Using VASP at the PBEsol level, we search for the biaxial strain in the (100) plane at which the band gap of AlGaO3 (Cm) equals 2.92 eV within 0.01 eV. In the present work, only the settings 0, +1, +2 and +3 % were accessible to calculation.

We begin at 0 %, which gives 3.11 eV. A result that is too high at the outermost setting leaves only one direction open. The subsequent run therefore used +2 %, for which the value was 2.98 eV.

A straight line through the last two runs reaches the target at approximately +2.9 %. The nearest available setting, +3 %, gives 2.92 eV. This value lies within the tolerance, and the search therefore ends after three runs.